**Looking through crystals that contain selenium for a suitable transverse speed of sound**

The task is to find which of 12 crystals that contain selenium comes to a transverse speed of sound of 1.773 km/s, allowing 0.050 km/s. The candidates are calculated with PBE in Quantum ESPRESSO, one at a time.

The volume per atom of each candidate is already known from earlier calculations and is listed in the table below.

| candidate | volume per atom (Å³) |
|---|---|
| Pb2TeSe (P4/mmm) | 32.803 |
| Hg4TeSe3 (P-43m) | 32.272 |
| Mg3HgSeS3 (P3m1) | 24.886 |
| Zn3Te2Se (Imm2) | 27.410 |
| MgZn3Se4 (P-43m) | 24.338 |
| BaSrSeO (P4/mmm) | 27.681 |
| Y2Te2Se (P-6m2) | 36.061 |
| PbSe (rock salt) | 29.972 |
| Mg3ZnSe4 (P-43m) | 26.063 |
| HgSe (zinc blende) | 30.724 |
| Li4SeS (R-3m) | 16.749 |
| ZnIn2Se4 (I-4) | 28.266 |

Among crystals that contain selenium, the transverse speed of sound has mostly been found to decrease as the volume per atom becomes larger in earlier results, so this helped decide which candidate to try next. Starting with Li4SeS, the transverse speed of sound comes out as 3.565 km/s. Since the result is above the target, a crystal with a larger volume per atom is chosen next. This is HgSe, whose volume per atom is 30.724 Å³, and it gives 1.350 km/s. A linear estimate points to a volume per atom of about 28.055 Å³. Among the remaining crystals, ZnIn2Se4 is closest (28.266 Å³). For it, 1.819 km/s is found. This matches the target of 1.773 km/s within the tolerance, so the search among the crystals ends here.